The aim is to find a crystal among 15 crystals of space group P31m that contain phosphorus whose longitudinal speed of sound is 7.037 km/s, accurate to 0.090 km/s. Candidates are run one at a time with PBE in VASP.

The table below gives the mean atomic mass of each candidate, which is already known.

```
candidate      mean atomic mass (u)
Al5InP6                        36.3
In6SbAs2P3                     87.8
Al3Ga3Sb3AsP2                  66.0
Ga6P5N                         48.9
Al6As3PN2                      37.1
B6AsP2N3                       20.3
Al3GaIn2P6                     47.2
Al6As3P2N                      38.6
Al3Ga2InP6                     43.4
Al2Ga3InP3N3                   42.7
Al3In3SbAs3P2                  69.5
B6Sb3As2P                      50.9
Ga6PN5                         43.3
GaIn5P6                        69.1
Al3Ga3Sb3As2P                  69.7
```

Earlier results for crystals of space group P31m that contain phosphorus show that those with a higher mean atomic mass mostly have a lower longitudinal speed of sound, which guides the choice.

For Al2Ga3InP3N3, the first candidate, the calculated longitudinal speed of sound is 6.370 km/s. This is below the target, so we move to a crystal with a lower mean atomic mass, namely Al5InP6 (36.3 u), which gives 6.985 km/s. That makes this the crystal we were after, and the search is complete.